Finding a crystal with a chosen effective electron mass among crystals of space group Pmm2

The question is which of 12 crystals of space group Pmm2 has an effective electron mass of 0.614 mₑ, within 0.020 mₑ. The effective electron mass is calculated for one candidate at a time with SCAN in VASP. The structures used here come from an earlier relaxation with PBEsol.

The table below lists one value per candidate. That value is the band gap, taken from earlier calculations.

<table>
<tr><th>candidate</th><th>band gap (eV)</th></tr>
<tr><td>SiSn3O8</td><td>1.89</td></tr>
<tr><td>NaZn2TlF6</td><td>4.39</td></tr>
<tr><td>Sr2ZrSnO6</td><td>3.31</td></tr>
<tr><td>Sr2ZrHfO6</td><td>4.08</td></tr>
<tr><td>AlGaSbP</td><td>0.46</td></tr>
<tr><td>ScInN2</td><td>1.80</td></tr>
<tr><td>Sr2HfTiO6</td><td>2.79</td></tr>
<tr><td>Sr2HfPbO6</td><td>1.24</td></tr>
<tr><td>KNaAgI3</td><td>2.81</td></tr>
<tr><td>AlGaInAs3</td><td>0.72</td></tr>
<tr><td>Al5InAs4P2</td><td>1.51</td></tr>
<tr><td>Sr2ZrPbO6</td><td>1.30</td></tr>
</table>

This search draws on earlier results for crystals of space group Pmm2. In those, the effective electron mass was mostly larger when the band gap was larger. The next candidate is chosen accordingly.

First, Sr2ZrSnO6 is calculated. It gives 0.335 mₑ. A result that is too low calls for a larger band gap. The candidate Sr2ZrHfO6 has 4.08 eV. It yields 0.596 mₑ. This crystal meets the target of 0.614 mₑ. The search ends here.